Our goal is an exciton binding energy of 0.430 eV, within 0.030 eV, and the candidates are 9 crystals of four elements. Each is calculated separately with G0W0+BSE using VASP. The structures used here were not relaxed with the same method but had been relaxed beforehand with HSE06.

From earlier calculations, we know the energy of the first bright exciton of each candidate. The values are collected in the table below.

```
candidate   structure  first bright exciton (eV)
Sc3Ga3WO12         R3                        4.7
BaSnPbO4       Cmc2_1                        4.2
BaZrAl2O6         R32                        4.4
Sc3In3WO12         R3                        4.4
Zr2SiGeO8       I-4m2                        6.2
Li8GeSnO8        Amm2                        4.9
Ca2Ti2SO5        Fmm2                        4.2
Li8TiSnO8        Amm2                        4.8
Ti2SnPbO6        I4mm                        3.6
```

Among crystals of four elements, a higher energy of the first bright exciton has mostly gone together with a larger exciton binding energy in earlier results, and the search uses this to decide which candidate to try.

1. The first candidate is BaSnPbO4, and its exciton binding energy comes out as 0.611 eV.
2. Since the value lies above the target, we turn to a crystal with a lower energy of the first bright exciton, namely Ti2SnPbO6 with 3.6 eV, and obtain 0.438 eV.

This crystal is therefore the one the search was looking for.